For Hf2GeSnO8 (Immm), the question is which biaxial strain in the (001) plane brings the minimum direct gap to 2.791 eV, within 0.030 eV. Runs with r2SCAN+rVV10 in VASP settle it. We are restricted to the settings -2.4, -1.6, -0.8 and 0 %, since these are the only ones for which calculations can be run.

We begin at 0 % and obtain 2.708 eV. Because the opening run used a setting at the end of the range and fell short, every remaining candidate lies on a single side of it. We take -1.6 % next and obtain 2.960 eV. The last two runs, joined by a straight line, point to roughly -0.53 %. At -0.8 %, the nearest available setting, the result is 2.838 eV. Neither -0.8 % nor 0 % gives a result within the tolerance, although the target of 2.791 eV lies between them and they are neighbours among the available settings. Of the two, -0.8 % is closer, at 2.838 eV. Drawing a straight line between the two results, one reaches the target at about -0.51 %.